# Finding the share of Y replaced by Pb at which YS (rock salt) reaches a given longitudinal speed of sound

I looked for the share of Y replaced by Pb at which the longitudinal speed of sound of YS (rock salt) comes to 4.68 km/s, within 0.10 km/s, using PET-OMAD-S in UPET. The available settings for runs are 0, 25, 75 and 100 %, and no others.

At 100 %, the first run gives 3.35 km/s. With the first run at the limit of the range giving a value that was too low, every remaining setting lies on one side of it. Next in line was 25 %, which gave 4.64 km/s. This lies within the tolerance of the target, which ends the search.